This search goes through 14 films that contain antimony, calculating one electron affinity at a time with PBEsol in VASP, until one comes within 0.050 eV of 4.469 eV. For each candidate we already have the mean nearest-neighbour distance from previous calculations:

| candidate | crystal structure | film | mean nearest-neighbour distance (Å) |
|---|---|---|---|
| In5SbAs4(100) | I-4m2 | 8.8 Å | 2.643 |
| SrZn2Sb2(10-11) | P-3m1 | 10.4 Å | 2.763 |
| AlIn2Sb2As(010) | Imm2 | 19.9 Å | 2.622 |
| LaSb(110) | rock salt | 4.6 Å | 3.065 |
| GaIn4Sb2P3(11-20) | R3m | 6.4 Å | 2.550 |
| GaInSb2(11-20) | P3m1 | 6.7 Å | 2.687 |
| Tl2BiSbSe4(010) | C2/m | 8.4 Å | 2.774 |
| GaAlSb2(11-20) | P3m1 | 4.3 Å | 2.609 |
| AlSb(11-20) | wurtzite | 13.0 Å | 2.652 |
| SrCd2SbP(11-20) | – | 9 Å, P at the surface | 2.750 |
| Ga3SbAsP(11-20) | P3m1 | 8.1 Å | 2.424 |
| Al4GaSb5(010) | Imm2 | 10.9 Å | 2.655 |
| In3SbP2(11-20) | P3m1 | 4.3 Å | 2.541 |
| Ta2SbN5(001) | – | 10 Å, Sb at the surface | 1.973 |

Earlier results for films that contain antimony show that those with a larger mean nearest-neighbour distance mostly have a smaller electron affinity. We use this to guide the choice of the next candidate.

A first calculation for Tl2BiSbSe4(010) gives 3.604 eV.

Since the result is below the target, we look for a smaller mean nearest-neighbour distance. Ga3SbAsP(11-20), at 2.424 Å, gives 4.074 eV.

Too low. The next choice is Ta2SbN5(001), with a smaller mean nearest-neighbour distance of 1.973 Å, and it yields 4.475 eV.

This crystal is the one we were looking for, so the search ends after three runs.